Searching crystals of three elements for a given band gap

Find, among 10 crystals of three elements, one with a band gap of 1.99 eV within 0.20 eV. Each candidate is calculated in turn with HSE06@PBE in GPAW. Before these calculations, the crystal structures were relaxed with r2SCAN.

Each candidate's mean atomic mass is available from the start:

| candidate | structure | mean atomic mass (u) |
|---|---|---|
| SrBi2O6 | P-31m | 66.8 |
| ZnCdTe2 | R3m | 108.2 |
| AlGa2N3 | Cmc2_1 | 34.7 |
| GeS2O6 | P2_1/c | 25.9 |
| KZnF3 | cubic perovskite | 32.3 |
| KNaTe | Pnma | 63.2 |
| NaLaTe2 | R-3m | 104.3 |
| Cs2ZrCl6 | Fm-3m | 63.3 |
| Rb5NaSe3 | P-62m | 76.4 |
| CaSO4 | Cmcm | 22.7 |

Use the trend found earlier for crystals of three elements: a higher mean atomic mass mostly means a smaller band gap.

The search begins with KZnF3, giving 6.36 eV. Too high, so the next pick has a higher mean atomic mass: ZnCdTe2, 108.2 u, giving 1.45 eV. A linear estimate places the target at about 99.9 u in mean atomic mass. Of the remaining crystals, NaLaTe2 (104.3 u) is nearest. Result: 2.08 eV. The search ends here: this crystal is the one sought, after three runs.